## Finding the pressure that gives ZrO (P-62m) a target lattice parameter c

The question is at which pressure the lattice parameter c of ZrO (P-62m) reaches 3.148 Å, within 0.003 Å. I approached it with TPSS calculations in VASP 6.6.1. Please keep in mind that only 0, 5, 10, 15 and 20 GPa can be computed. Intermediate settings are not accessible.

At 0 GPa, the calculation gives 3.201 Å. At this point the result is too high. It is known that pressure usually shortens the lattice parameters, so the search moves to 5 GPa. This gives 3.182 Å. A straight line through the last two runs reaches the target at about 13.9 GPa. The nearest available setting is 15 GPa, which gave 3.150 Å. That is close enough to the target of 3.148 Å, and the search concludes after three runs.